At which share of I replaced by Br does the lattice parameter b of RbAuI3 (C2/m) come to 7.484 Å, within 0.030 Å? We answer this with PBEsol calculations in GPAW 26.7.0. The available settings are limited to 0, 33.3, 66.7, 83.3 and 100 %.

Starting at 66.7 % gives 7.666 Å.
This is too high, and one run does not show which way to go, so a second run follows at 83.3 %. It gives 7.504 Å.
That lies within tolerance of the target of 7.484 Å. The search ends after two runs.